The task is to find, among 9 crystals of space group R-3m that contain sulfur, a crystal whose minimum direct gap is 3.34 eV to within 0.07 eV. I run mBJ calculations in VASP for one candidate after another. All structures come from an earlier relaxation with PBEsol. The following list shows the mean atomic mass of all candidates, which is available before the search begins.

| candidate | mean atomic mass (u) |
|---|---|
| KBiS2 | 78.05 |
| Mg6ZnS7 | 31.12 |
| Pb4Se3S | 137.22 |
| RbBiS2 | 89.64 |
| NaSbS2 | 52.22 |
| RbScS2 | 48.64 |
| NaBiS2 | 74.02 |
| KYS2 | 48.03 |
| NaInS2 | 50.48 |

For crystals of space group R-3m that contain sulfur, earlier results suggest that the minimum direct gap is mostly smaller where the mean atomic mass is higher. I let this guide the search.

For RbBiS2, the first crystal I calculate, the result is 2.53 eV.

That is too low, so I turn to a crystal with a lower mean atomic mass: NaSbS2, whose mean atomic mass is 52.22 u. It gives 1.84 eV.

The rule of thumb fails for NaSbS2: its result lies further from the target. So the mean atomic mass is only part of the picture, and I keep searching. To bring the value up, I go to a crystal with a lower mean atomic mass: Mg6ZnS7 (31.12 u). It gives 3.56 eV.

The result lies above the target. Next I take RbScS2, with a higher mean atomic mass of 48.64 u, and obtain 3.29 eV.

This is the crystal I was looking for, so the search ends here.